At what biaxial strain in the (0001) plane does AlIn6As2P5 (R3m) reach a density of 4.863 g/cm³, within 0.010 g/cm³? I addressed this with a series of PBEsol calculations in VASP 6.6.1. Calculations can be carried out only at the following settings: -1.5, 0, +1.5 and +3 %.

The first run, at 0 %, gave 4.763 g/cm³. The value obtained so far was too low. Since stretching a crystal usually lowers its density, I chose -1.5 % as the next setting, which gave 4.864 g/cm³. This is close enough to 4.863 g/cm³ to fall within the tolerance, so no further runs were needed. Between the computed settings, 4.863 g/cm³ would be reached exactly at approximately -1.49 %.